Adjustment of biaxial strain in the (100) plane to reach the required strain normal to the plane of SiGe (C2/m)

At which biaxial strain in the (100) plane does the strain normal to the plane of SiGe (C2/m) come to −0.514 %, within 0.100 %? GFN1-xTB calculations in tblite were used to find out. The calculations could be set up at -1.5, -0.75, +0.75 and +1.5 % and at no other settings.

The search started at −1.5 %, which gave 1.145 %. The last result was too high. The next setting, +0.75 %, was chosen on the side indicated by the fact that a crystal that is stretched in a plane usually gets thinner across it. It gave −0.508 %. This was within the tolerance, and the search ended after two runs.